The task is to find the thickness of a film with (010) faces at which Ta3CN2 (Amm2) has a density of states near the Fermi level of 1.1 states/eV per atom. A deviation of 0.1 states/eV per atom is allowed. Each run is a calculation with PBE, done in VASP. The runs can be done at 4.6, 9.2, 13.8 and 18.5 Å. No other settings are possible.

At 13.8 Å, the first calculation gives 0.4 states/eV per atom. The value is below the target. We do not yet know the direction. A second run at 18.5 Å gives 0.3 states/eV per atom. This is further from the target than before. So we go the other way, to 9.2 Å. There we get 0.5 states/eV per atom. This is closer, but the target is not yet reached. We go further, to 4.6 Å. There we get 1.1 states/eV per atom. This value is close enough to the target of 1.1 states/eV per atom. The search stops here.